I have 15 crystals that contain gallium to choose from and want one with a Debye temperature of 300.42 K, within 20.00 K. The Debye temperature is calculated with PET-OMAD-S in UPET, candidate by candidate. The following table lists the volume per atom for every candidate, as known from earlier calculations.

| candidate | structure | volume per atom (Å³) |
|---|---|---|
| Ga3Sb2As | P3m1 | 26.6 |
| GaCdCu | Pmmm | 17.6 |
| ScGaInN3 | P3m1 | 11.0 |
| Al2GaSb2P | Cm | 25.6 |
| GaIn4Sb5 | Imm2 | 33.3 |
| LiGaC | P6_3/mmc | 12.3 |
| Ga3InAsN3 | P3m1 | 14.9 |
| GaAlSb2 | R-3m | 23.2 |
| Sc3Ga3WO12 | R3 | 10.8 |
| GaIn4Sb5 | R3m | 33.4 |
| YSc2Ga3N6 | C2/m | 11.2 |
| AgGaS2 | P3m1 | 18.4 |
| AlGaIn4P6 | Cm | 23.6 |
| Al2Ga4PN5 | P3m1 | 12.2 |
| Al4GaInAs2P4 | C2 | 21.9 |

I choose the next candidate using a trend from earlier results: in crystals that contain gallium, a larger volume per atom mostly comes with a lower Debye temperature. For AlGaIn4P6, the first crystal I calculate, the result is 324.59 K. Since the value is too high, I choose a crystal with a larger volume per atom, namely Al2GaSb2P at 25.6 Å³. Its result is 303.48 K. This crystal meets the requirement, so no further candidates need to be checked.